**Finding the biaxial strain in the (001) plane that gives Al4Co2PtRu (Cmmm) the wanted mean nearest-neighbour distance**

Let's find which biaxial strain in the (001) plane brings the mean nearest-neighbour distance of Al4Co2PtRu (Cmmm) to 2.5076 Å, within 0.0006 Å. The calculations use PBEsol in VASP 6.6.1. The set of possible runs is limited to -1.5, -1, -0.5 and 0 %.

At 0 %, the first calculation comes out at 2.5091 Å. The current value is too high. It is known that stretching a crystal usually moves its atoms apart. Following that, the next setting is -0.5 %, with a result of 2.5059 Å. Here we run out of settings. The target, 2.5076 Å, falls between the results for -0.5 % and 0 %, which sit next to each other in the list, yet both miss the tolerance. The nearest is 0 % with 2.5091 Å, and a linear estimate between them puts the target at roughly -0.23 %.